Crystals that contain aluminium screened for a target formation energy

We look for a crystal with a formation energy of -0.365 eV/atom, within 0.030 eV/atom, among 11 crystals that contain aluminium. Candidates are calculated one at a time with r2SCAN+D4, using VASP.

The table below lists the mean nearest-neighbour distance of every candidate, taken from earlier calculations.

| candidate | structure | mean nearest-neighbour distance (Å) |
|---|---|---|
| Al2GaInSb4 | P-4m2 | 2.6850 |
| Al5SbAs5P | Cm | 2.4441 |
| Al4As3N | Amm2 | 2.1814 |
| Al3Cu | Cu3Au type | 2.7357 |
| Al3Cu | C2/m | 2.6500 |
| AlGa4As3N2 | R3m | 2.1643 |
| AlSe | C2/m | 2.4500 |
| Al2SbAs | P3m1 | 2.5136 |
| AlGaPN | R3m | 2.0592 |
| AlAs | rock salt | 2.6182 |
| Al4PN3 | Cm | 1.9519 |

Since earlier results for crystals that contain aluminium mostly pair a larger mean nearest-neighbour distance with a higher formation energy, the mean nearest-neighbour distance of each candidate serves as a guide to its formation energy.

First, Al2GaInSb4 is calculated, giving -0.210 eV/atom. This is too high, so the next candidate has a smaller mean nearest-neighbour distance: AlAs, whose mean nearest-neighbour distance is 2.6182 Å. It gives -0.276 eV/atom. A linear estimate puts the target at a mean nearest-neighbour distance of about 2.5281 Å. Of the remaining crystals, Al2SbAs comes closest with 2.5136 Å, and its calculation gives -0.367 eV/atom. That value is close enough to -0.365 eV/atom, so this crystal is the one sought, found after three runs.